The question here is which of 14 crystals that contain aluminium has a minimum direct gap of 5.110 eV, within 0.100 eV. The minimum direct gap is calculated one candidate at a time with LDA in Quantum ESPRESSO. The table below lists the formation energy of each candidate, taken from earlier calculations.

| candidate | formation energy (eV/atom) |
|---|---|
| Al4GaInN6 (P3m1) | -1.255 |
| ScAlCO (R-3m) | -1.910 |
| GaAl3N4 (P-43m) | -1.528 |
| NaAlGe (half-Heusler) | -0.079 |
| HgAl2Se4 (I-4) | -0.670 |
| AlB3As2P2 (R3m) | -0.135 |
| ScAl2GaN4 (P3m1) | -1.529 |
| AlGa4P5 (R3m) | -0.448 |
| Al4AsP3 (Amm2) | -0.565 |
| Al2GaSb3 (P3m1) | -0.142 |
| Al2AsP (I-42d) | -0.534 |
| Al2O3 (C2/m) | -3.384 |
| GaAlSb2 (R3m) | -0.136 |
| GaAlP2 (P3m1) | -0.498 |

Earlier results for crystals that contain aluminium show that those with a higher formation energy mostly have a lower value of the minimum direct gap. This was used to guide the choice of candidates.

The search starts with AlGa4P5, which gives 1.716 eV. This is too low, so the next candidate has a lower formation energy: Al2O3, with -3.384 eV/atom. It gives 5.059 eV. This is within the tolerance of the target, so this crystal is the one that was looked for.